Which of 15 crystals of space group R-3m that contain phosphorus has a mean nearest-neighbour distance of 3.3634 Å, to within 0.0500 Å? The mean nearest-neighbour distance is calculated for one candidate at a time, with r2SCAN in GPAW.

The following table gives the known mean atomic mass for each candidate.

| candidate | mean atomic mass (u) |
|---|---|
| Ba2PCl | 85.3 |
| Na4HgP2 | 50.6 |
| SrP2C | 40.4 |
| MgGeP2 | 39.7 |
| K4CdP2 | 47.2 |
| GaP | 50.3 |
| CaP2C | 28.5 |
| K4ZnP2 | 40.5 |
| SrCa2P2O8 | 27.5 |
| NaTaP2 | 66.5 |
| NaPF4 | 21.7 |
| K2PbP3 | 63.1 |
| K2Pb3P | 121.8 |
| Cs4HgP2 | 113.5 |
| Rb4HgP2 | 86.3 |

Earlier results for crystals of space group R-3m that contain phosphorus show that those with a higher mean atomic mass mostly have a larger mean nearest-neighbour distance, and we use this to guide the choice.

We start with NaPF4. Its mean nearest-neighbour distance is calculated to be 2.0746 Å. To bring the value up, we pick a crystal with a higher mean atomic mass: Rb4HgP2, at 86.3 u. This gives 3.0030 Å. From a straight line through the two most recent results, we need a mean atomic mass of about 111.4 u. Cs4HgP2, with 113.5 u, is the closest of the remaining candidates and gives 3.0963 Å. Too low. A higher mean atomic mass should help, so K2Pb3P is next, with a mean atomic mass of 121.8 u. It gives 3.3362 Å. As this falls within the tolerance, the search ends with this crystal, after four runs in total.